Task: find the pressure that gave Cs3Sb (Fm-3m) a change in volume per atom of -6.98 %, to within 0.40 %. The calculations were done with PBEsol in GPAW. The available settings were 0.5, 1, 1.5 and 2 GPa, and no calculations were made between or beyond them.

The first run, at 0.5 GPa, gave -3.74 %.

With the first run at the end of the available range and its result too high, every remaining candidate lay on one side. We took 1 GPa next and obtained -6.81 %. With the result inside the tolerance around the target of -6.98 %, the search finished after two runs.